## Locating the shear strain between [110] and [001] at which WSi2 (I4/mmm) reaches a target mean nearest-neighbour distance

We want to find the shear strain between [110] and [001] at which WSi2 (I4/mmm) has a mean nearest-neighbour distance of 2.5787 Å, give or take 0.0020 Å. The runs use PBEsol in the unnamed code. Only the settings 0, +1.5, +3 and +4.5 % can be computed, and the search is restricted to these values.

Our starting point is 0 %, which gives 2.5955 Å. Because the first run already sat at the end of the range and came out too high, every remaining setting lies on one side of it. We therefore continued with +3 % and obtained 2.5776 Å. With this result inside the tolerance, the search is complete. It took two runs in total.